At which biaxial strain in the (001) plane does the mean nearest-neighbour distance of GeSn3O8 (C2/m) reach 1.9880 Å, within 0.0006 Å? We answer this with calculations using CHGNet 0.3.0+D3(BJ) in the chgnet package. Runs are available at 0, +1, +2 and +3 % and at no other settings.

The first run, at 0 %, gives 1.9795 Å.

A value that is too low can be corrected with some basic physics: stretching a crystal usually moves its atoms apart. So we move to +1 %. This gives 1.9831 Å.

Drawing a straight line through the last two results, we expect the target near +2.4 %. We run at +2 %, the closest setting we can use, and get 1.9876 Å.

This lies within the tolerance, so we are done.